Here is how I searched 10 crystals that contain titanium for a formation energy of -2.8970 eV/atom, within 0.1000 eV/atom. The runs used WC in SIESTA, one candidate at a time.

The table lists the mean atomic mass of each candidate. These values were known beforehand.

```
candidate,structure,mean atomic mass (u)
Ti3VO8,C2/m,26.88
TiTaSiGe,Pmmm,82.38
Ti2CdPb,Pmmm,103.84
Zr2HfTiSO7,C2,46.07
TiTaSi4,P2_1/m,56.86
Hf2TiC3,I4/mmm,73.48
TiVMoSi6,P2,40.36
TiVO4,P2_1,27.13
SrTi2PbO6,P4mm,48.65
TiWO5,Pmn2_1,44.53
```

For crystals that contain titanium, earlier results show a clear trend. A higher mean atomic mass usually means a higher formation energy. So I picked candidates with that in mind.

The first candidate was Ti2CdPb. Its formation energy came out at 0.0080 eV/atom. That is too high, so I picked a crystal with a lower mean atomic mass: SrTi2PbO6, at 48.65 u. It gave -2.9232 eV/atom. This one fits, so I stopped here.